The goal is to find the shear strain between [001] and [110] that gives AlSb (zinc blende) a minimum direct gap of 1.455 eV, within 0.020 eV. Calculations with PBEsol in Quantum ESPRESSO 7.5 are used for this. The calculations can only be done at 0, +1.8, +3.6 and +5.4 %.

I started at +1.8 %. This gives 1.371 eV. This is too low. One result is not enough to tell which way to change the setting. I therefore tried 0 %, which gives 1.456 eV. The target of 1.455 eV is met within the tolerance. The search took two runs.